Finding the pressure that gives TiSiC2 (R3m) a target lattice parameter a

Which pressure gives TiSiC2 (R3m) a lattice parameter a of 3.153 Å, to within 0.003 Å? Runs with PBEsol in VASP settle the question. You can run the calculation only at 0, 3, 6 and 12 GPa.

A first calculation at 0 GPa gives 3.170 Å.

The current value is too high. From physics we know that pressure usually shortens the lattice parameters, so 3 GPa is the sensible next choice. It yields 3.153 Å.

The value is within the tolerance, and the search ends after two runs.